At which pressure does the mean nearest-neighbour distance of TaCo3 (Cu3Au type) come to 2.5416 Å, within 0.0008 Å? We answer this with calculations using PET-MAD-S 1.6 in UPET. Runs are possible only at 0, 1.5, 3 and 4.5 GPa, and the search therefore stays within this set.

We begin with a run at 0 GPa. It gives 2.5467 Å. The current value is too high. Since pressure usually brings the atoms closer together, the search moves to 1.5 GPa, which gives 2.5415 Å. With this result inside the tolerance around the target of 2.5416 Å, the search concludes after two runs.